Target: a minimum direct gap of 0.949 eV, with a tolerance of 0.090 eV. Candidates: 12 films that contain niobium. Each is calculated in turn with PBEsol in GPAW 26.7.0.

The candidates and their mean nearest-neighbour distance, as found in earlier calculations, are these:

```
candidate         crystal structure    film  mean nearest-neighbour distance (Å)
KLiNb2Se4(11-20)              P-3m1   8.8 Å                                2.578
NbCuO3(11-20)                  R-3c   7.7 Å                                1.871
Ba2LaNbO6(010)                 C2/m  12.1 Å                                2.152
Sc2TaNbO8(001)                 Immm  10.3 Å                                1.969
LaNbSi2O8(100)                I-4m2   6.9 Å                                1.738
YNbO4(001)                     P2/c   5.3 Å                                1.909
NbSeBr(001)                   F-43m  10.3 Å                                2.571
Nb2O5(110)                     C2/m  11.0 Å                                1.824
LiNbS3(11-20)                   R-3   6.1 Å                                2.328
NbVO5(010)                       Cm   5.6 Å                                1.732
Nb2SeCO2(100)                  P2_1   5.4 Å                                1.970
NbInO4(001)                    P2/c   5.1 Å                                1.896
```

Earlier results for films that contain niobium show that those with a larger mean nearest-neighbour distance mostly have a smaller minimum direct gap. We use this to guide the choice.

The first candidate is YNbO4(001), with a minimum direct gap of 4.174 eV. The last value is too high. A larger mean nearest-neighbour distance points to KLiNb2Se4(11-20), at 2.578 Å, which gives 0.709 eV. Following a straight line through the last two points, we look for a mean nearest-neighbour distance near 2.532 Å. That leads to NbSeBr(001) (2.571 Å), with a result of 0.256 eV. The result for NbSeBr(001) moved away from the target, against the rule of thumb, so the mean nearest-neighbour distance is not all that counts. The search goes on. Because the result is too low, LiNbS3(11-20) is calculated next. Its mean nearest-neighbour distance of 2.328 Å is smaller, and it yields 0.999 eV. The value is within the tolerance, so the search ends with this crystal after four runs.